For GeN2 (Pa-3), we ask which pressure gives a change in volume per atom of −3.5 %, with a tolerance of 0.2 %, and answer it with PBEsol runs in the unnamed plane-wave code. Runs can be performed at 5, 10, 15 and 20 GPa, but not at any intermediate setting.

Starting at 5 GPa, we obtain −1.8 %. The first run used an end setting of the range and gave a value that is too high, so only settings on one side remain. We therefore continue with 10 GPa, which gives −3.5 %. That result meets the target of −3.5 % within the tolerance, and we stop after two runs.